Search among crystals that contain yttrium for a given elastic constant C12

Which of these 10 crystals that contain yttrium reaches an elastic constant C12 of 78.41 GPa within 4.00 GPa? Running them in turn with PET-MAD-S 1.6 in UPET 0.3.1.

Below is the mean nearest-neighbour distance for every candidate, taken from earlier calculations.

| candidate | mean nearest-neighbour distance (Å) |
|---|---|
| La3YC (Pm-3m) | 2.887 |
| YN (rock salt) | 2.454 |
| YZrHf2 (P-6m2) | 3.183 |
| YAlIn2N4 (I-42m) | 2.021 |
| Y4PS3 (Pm-3m) | 2.781 |
| YSc2GaN4 (R3m) | 2.241 |
| YPb2 (P6/mmm) | 3.229 |
| LaYPt4Ge4 (P4mm) | 2.647 |
| Y3PbC (Pm-3m) | 2.660 |
| YHf2 (R-3m) | 3.151 |

For crystals that contain yttrium, a larger mean nearest-neighbour distance mostly goes with a lower elastic constant C12. That is from earlier results. We use it to pick the next candidate. First calculation, YHf2: 37.78 GPa. This is below the target, so a crystal with a smaller mean nearest-neighbour distance is next: LaYPt4Ge4, with 2.647 Å. It gives 79.31 GPa. This crystal is the one we wanted. Search done after two runs.